**Pressure as a control on the change in volume per atom of CdSe (zinc blende)**

For CdSe (zinc blende), the question is which pressure yields a change in volume per atom of -6.295 % within 0.400 %. Calculations with PBEsol, carried out in VASP, provide the answer. Calculations are available only at the following settings: 2, 4, 6 and 8 GPa.

We begin at 2 GPa, where the calculation yields -3.456 %. A value that is too high at the very end of the range leaves only one direction open. The search accordingly moves to 6 GPa, where the result is -8.804 %. From a linear estimate based on the last two runs, the target should lie near 4.1 GPa. A run at the nearest available setting, 4 GPa, gives -6.335 %. This result, -6.335 % at 4 GPa, is within the tolerance, so 4 GPa is the answer.

The following table summarizes each of the runs described above, in order of execution.

\begin{tabular}{lr}
\hline
pressure (GPa) & change in volume (\%) \\
\hline
2 & -3.456 \\
6 & -8.804 \\
4 & -6.335 \\
\hline
\end{tabular}